Calculations with Tersoff in LAMMPS are carried out at several values of the share of Ge replaced by Si until the Debye temperature of Ge (diamond) lies within 10.00 K of 477.33 K. Calculations are available at the following settings only: 0, 25, 62.5, 87.5 and 100 %.

At 25 %, the starting point, the result is 412.94 K. The result lies below the target. To learn which way to go, a second calculation is made at 0 %, giving 383.28 K. A linear estimate from the last two results places the target near 79 %. The closest setting that can be used is 87.5 %, which yields 532.69 K. Drawing a straight line through the two latest results gives roughly 55 %. The run is made at 62.5 %, the nearest available, and returns 473.73 K. That result lies within the tolerance, and the search is complete.